Among 9 crystals with the wurtzite structure, the task is to identify a crystal whose longitudinal speed of sound equals 10.67 km/s within 0.30 km/s. Each candidate in turn is calculated with rev-vdW-DF2 in VASP 6.6.1. Earlier calculations provide the volume per atom of each candidate, and the table below summarises them.

| candidate | volume per atom (Å³) |
|---|---|
| InN | 15.833 |
| AlN | 10.543 |
| CdSe | 29.145 |
| BP | 11.688 |
| SiC | 10.452 |
| ZnO | 12.136 |
| CdTe | 35.406 |
| CdO | 16.688 |
| AlSb | 29.850 |

Earlier results suggest a useful rule for crystals with the wurtzite structure: where the volume per atom is larger, the longitudinal speed of sound is mostly lower. The search followed this rule in choosing candidates.

1. The first calculation is made for CdSe and gives 3.47 km/s.
2. As this is below the target, the next candidate is SiC, whose volume per atom of 10.452 Å³ is smaller. Its calculation yields 12.06 km/s.
3. A straight line through the last two results puts the target at a volume per atom of about 13.477 Å³. Of the remaining candidates, ZnO comes nearest, with 12.136 Å³, and it gives 5.85 km/s.
4. A linear estimate from the two most recent results places the target near a volume per atom of 10.829 Å³. Among the crystals left, AlN, with 10.543 Å³, is closest and yields 10.59 km/s.

The result agrees with the target of 10.67 km/s within the tolerance, and the search among the crystals ends here.